To find the biaxial strain in the (001) plane that brings the in-plane stress of TaWN2 (Pmm2) to 6.58 GPa within 1.00 GPa, a series of r2SCAN calculations was run in the unnamed code. Calculations are, however, available only at -1.5, -0.75, +0.75 and +1.5 %, so the answer must be drawn from these settings alone.

We begin at -0.75 %, which gives -6.31 GPa. It is known that more stretching needs more tensile stress. As the result obtained so far is too low, the search moves accordingly to +0.75 %, where the value is 6.17 GPa. The result lies within the tolerance, so no further runs are needed.